## Which pressure gives the wanted lattice parameter a for Ge4SnTe5 (I4/mmm)

The lattice parameter a of Ge4SnTe5 (I4/mmm) should come to 4.2188 Å, within 0.0070 Å. The question is which pressure achieves this. Runs with PBE in VASP are used to find out. Only 0, 2, 4 and 6 GPa can be used. Other settings are not available for runs.

At 0 GPa, the first calculation gives 4.3183 Å. The value so far is too high. It is known that pressure usually shortens the lattice parameters. The next setting is therefore 4 GPa. It gives 4.2147 Å. This is within the tolerance. The search ends. Interpolated between the runs, the value would be exactly 4.2188 Å at about 3.84 GPa.